Finding the biaxial strain in the (0001) plane that gives SiGe3 (P6_3mc) a chosen density

The aim is to find the biaxial strain in the (0001) plane at which SiGe3 (P6_3mc) has a density of 4.65 g/cm³, to within 0.01 g/cm³. Each trial setting is calculated with PBEsol using GPAW. Runs are available at -2.4, -1.6, -0.8 and 0 % and at no other settings.

Starting at 0 %, we get a result of 4.61 g/cm³.

The value obtained so far is too low. Since stretching a crystal usually lowers its density, the next run uses -1.6 %, which gives 4.74 g/cm³.

A straight line through the last two runs reaches the target at about -0.49 %. The nearest available setting is -0.8 %, which gives 4.67 g/cm³.

We therefore have to stop without a setting that meets the target. The results for -0.8 % and 0 % bracket the target of 4.65 g/cm³, but both miss the tolerance. -0.8 % comes closest, giving 4.67 g/cm³. A straight line between the two results crosses the target at about -0.53 %.